I want to find the share of Se replaced by S at which the mean nearest-neighbour distance of PbSe2 (I4/mcm) reaches 2.60 Å, within 0.01 Å, using PET-MAD-S 1.6 calculations in UPET 0.3.1. Runs are possible at 0, 25, 50, 75 and 100 % and at no other setting.

Run 1 at 0 %: 2.66 Å. My starting point was already at the end of the range, and the result there was too high. That leaves only one direction to go, so the next run was 25 %, which gave 2.60 Å. Good enough: the result is within tolerance, and I made two runs in total.